Finding the share of Sr replaced by Ca that gives Sr2HgSn (I4/mmm) a chosen lattice parameter c

For Sr2HgSn (I4/mmm), we look for the share of Sr replaced by Ca at which the lattice parameter c equals 7.632 Å within 0.020 Å. Each run uses PBE in the unnamed code. The calculations cover only the settings 0, 25, 50, 75 and 100 %.

The first run, at 25 %, gives 7.950 Å. Too high a value and only one run leave the direction open. A second calculation at 50 % returns 7.851 Å. The last step goes the right way but not far enough, so we move on to 75 %. It gives 7.749 Å. We continue in the same direction, since the last step does not go far enough, and run at 100 %. This gives 7.642 Å. Here the result reaches the target of 7.632 Å within the tolerance, and the search ends.

The following table lists every run described above, in the order in which it was made.

| share replaced (%) | c (Å) |
|---|---|
| 25 | 7.950 |
| 50 | 7.851 |
| 75 | 7.749 |
| 100 | 7.642 |